At which biaxial strain in the (001) plane does the volume per atom of Na4CuPdF8 (P-1) come to 12.807 Å³, to within 0.030 Å³? This question is addressed through MACE-MPA-0+D3(BJ) calculations carried out in MACE. Calculations can be carried out only at the following settings: -1.2, 0, +1.2 and +2.4 %.

The initial run was made at +2.4 % and produced 13.309 Å³. The value obtained so far is too high. Since stretching a crystal usually gives it more volume, the next run was made at 0 %, which gives 12.955 Å³.

A linear estimate from the last two results places the target at about -1.0 %. The run was made at -1.2 %, the closest setting available, and yielded 12.787 Å³. The search is therefore complete, having required three runs in total.